# Locating a target value of volume per atom among crystals that contain phosphorus

Which of 12 crystals that contain phosphorus has a volume per atom of 30.69 Å³ within 0.50 Å³? To answer this, candidates were calculated one after another using N12 as implemented in VASP. The candidates and their known mean atomic mass are as follows.

| candidate | mean atomic mass (u) |
|---|---|
| LiIn3P2Te2 (P-4m2) | 83.57 |
| Zn2Si2As3P (C2) | 55.33 |
| ZnSnP2 (I-42d) | 61.51 |
| Ga2In2AsP3 (Pmm2) | 67.12 |
| Zn2Pb2As3P (C2) | 100.11 |
| NaIn3P2Te2 (P-4m2) | 85.57 |
| In6Sb3As2P (Cm) | 102.92 |
| In6Sb3PN2 (Cm) | 92.77 |
| Mg2PN3 (Cmc2_1) | 20.27 |
| In3AgP2Te2 (P-4m2) | 96.18 |
| In6Bi2Sb3P (Cm) | 125.26 |
| KIn3P2Te2 (P-4m2) | 87.59 |

The choice of the next candidate draws on earlier results for crystals that contain phosphorus, in which a higher mean atomic mass was mostly accompanied by a larger volume per atom. We began with KIn3P2Te2, obtaining a volume per atom of 32.81 Å³. Since the result is too high, a candidate with a lower mean atomic mass was selected, namely LiIn3P2Te2 (83.57 u), which gives 28.35 Å³. This is too low, so a crystal with a higher mean atomic mass was chosen next: NaIn3P2Te2, with a mean atomic mass of 85.57 u. It gives 30.68 Å³. This crystal is therefore the one sought, and the search ends here.